# Effective hole mass of Ti2Pt2SiGe (R3m) as a function of biaxial strain in the (11-20) plane

For Ti2Pt2SiGe (R3m), we look for the biaxial strain in the (11-20) plane that brings the effective hole mass to 0.743 mₑ, to within 0.004 mₑ, using PBEsol calculations in VASP 6.6.1. The available settings are limited to -1, 0, +1 and +2 %.

Run one is at 0 % and comes out at 0.698 mₑ. Since the result is below the target and one run cannot show the way, the next run is at +1 %. It comes out at 0.679 mₑ. Since the last step made things worse, we switch to -1 %, on the opposite side. The result is 0.743 mₑ. Close enough to 0.743 mₑ, so no further runs are needed.